## Locating the target minimum direct gap in a screen of crystals that contain antimony

Using HSE06 in VASP, we calculate the minimum direct gap of 11 crystals that contain antimony one by one until one reaches 2.076 eV within 0.080 eV. Before these calculations, all structures had been relaxed with LDA. The mean atomic mass of each candidate is already known:

| candidate | structure | mean atomic mass (u) |
|---|---|---|
| Al3BSb4 | P-4m2 | 72.3 |
| B3SbAsP | Imm2 | 43.3 |
| WSb2O6 | Aea2 | 58.2 |
| B2SbAs | R3m | 54.6 |
| In6Sb2As3P | Pmm2 | 99.0 |
| AlGaSbAs | P3m1 | 73.3 |
| Ga4SbP3 | Amm2 | 61.7 |
| BiSbO4 | Cmcm | 65.8 |
| AlSb | wurtzite | 74.4 |
| Cs2LiSbCl6 | P4/mmm | 60.7 |
| Bi3SbTe5Se | Cm | 146.6 |

Earlier results for crystals that contain antimony show that those with a higher mean atomic mass mostly have a smaller minimum direct gap. This guides the choice.

Run 1, Al3BSb4: 0.807 eV.

Since the value is too low, we pick B2SbAs, whose mean atomic mass is lower at 54.6 u. The result is 2.419 eV.

Linear estimate from the last two results: mean atomic mass about 58.4 u. Nearest remaining: WSb2O6, with 58.2 u, giving 2.043 eV.

This crystal fits the target within tolerance, so the search stops here.